## Tuning the band gap of InAs (wurtzite) by thickness of a film with (10-10) faces

Target: a band gap of 0.427 eV for InAs (wurtzite), with a tolerance of 0.050 eV. The setting to vary is the thickness of a film with (10-10) faces, and the calculations use RPBE in PySCF 2.15.1. Structural relaxation was done beforehand, with PBE. The settings available for the runs are 3.8, 7.5, 11.3 and 15.1 Å, and no others.

The search opens with a run at 7.5 Å, which gives 0.858 eV.

Too high so far. To learn which way to move, we add a run at 15.1 Å, which gives 0.404 eV. That result is close enough to the target of 0.427 eV, and we stop after two runs.